Target lattice parameter c of BaZrAg2Te4 (Cmm2): search over pressure

For BaZrAg2Te4 (Cmm2), the pressure is to be found at which the lattice parameter c equals 6.07 Å to within 0.03 Å. The question is answered by calculations with PBE, using GPAW. No settings other than 0, 1, 2 and 4 GPa were considered in the calculations.

At 4 GPa, the first run yields 5.57 Å. The next run used 1 GPa, which gave 5.92 Å. This setting was chosen on the side indicated by physics, since pressure usually shortens the lattice parameters and the preceding value was too low. The target is estimated at about -0.3 GPa by a straight line through the two latest runs. The nearest setting that can be used is 0 GPa, and it gives 6.09 Å. The target 6.07 Å is thereby reached within the tolerance, and no further runs were made.